Among 9 crystals of space group P-4m2, one with a maximum zone-centre phonon frequency without LO shift of 360.00 cm⁻¹ ± 20.00 cm⁻¹ is sought. Each candidate is calculated in turn, using LDA in GPAW.

For each candidate, the bulk modulus is already available from earlier calculations. Values are listed below.

\begin{tabular}{lr}
\hline
candidate & bulk modulus (GPa) \\
\hline
SiSnC2 & 184 \\
InBSb2 & 68 \\
MgHgS2 & 64 \\
ZnHgSe2 & 64 \\
ZnCdTe2 & 51 \\
NbSiC2 & 206 \\
InAlSb2 & 53 \\
InBP2 & 107 \\
SiGe2Pb & 61 \\
\hline
\end{tabular}

Among crystals of space group P-4m2, a higher bulk modulus mostly goes with a higher maximum zone-centre phonon frequency without LO shift, according to earlier results. The search uses this. The search begins with InBP2, which gives 644.44 cm⁻¹. A candidate with a lower bulk modulus should bring the value down. The next one is ZnCdTe2, whose bulk modulus is 51 GPa, and it gives 179.44 cm⁻¹. The last two results, joined by a straight line, place the target near a bulk modulus of 73 GPa. InBSb2, with 68 GPa, is closest of those left. Result: 500.03 cm⁻¹. From a straight line through the last two points, the target corresponds to a bulk modulus of about 61 GPa. SiGe2Pb, at 61 GPa, comes nearest among those left and yields 358.03 cm⁻¹. This crystal satisfies the search for 360.00 cm⁻¹. Total: four runs.